The aim is to find the biaxial strain in the (001) plane that brings the band gap of FeS2 (Pnnm) to 0.77 eV, within 0.02 eV. We answer this with LDA in GPAW with local orbitals. The crystal structures come from a prior relaxation with PBE. The available settings are limited to -1.5, 0, +1.5 and +3 %.

We start at 0 % and obtain 0.72 eV. The value falls short of the target. To find the direction, we run a second calculation at +3 %, which gives 0.50 eV.

The value moves away from the target. We therefore turn to -1.5 %, on the opposite side, and obtain 0.84 eV. The target of 0.77 eV falls between the results of the adjacent settings -1.5 % and 0 %. Both miss the tolerance, so the search finds no suitable setting. The best of the two is 0 %, which gives 0.72 eV, and a straight line between the results meets the target at about -0.6 %.